Search for the biaxial strain in the (010) plane that yields a target volume per atom in Sc3InO6 (Cm)

The biaxial strain in the (010) plane required for the volume per atom of Sc3InO6 (Cm) to reach 12.823 Å³, within a tolerance of 0.040 Å³, is located by a series of PBE runs in VASP. The search was confined to the discrete settings 0, +1.2, +2.4 and +3.6 %.

An initial run at +1.2 % yields 12.919 Å³.

0 % was tried next, because the value so far was too high and stretching a crystal usually gives it more volume. It gave 12.704 Å³.

No setting meets the tolerance. The neighbouring settings 0 % and +1.2 % give results either side of the target of 12.823 Å³, but neither lies close enough. The nearer is +1.2 %, with 12.919 Å³, and a straight line between the two results reaches 12.823 Å³ at about +0.7 %.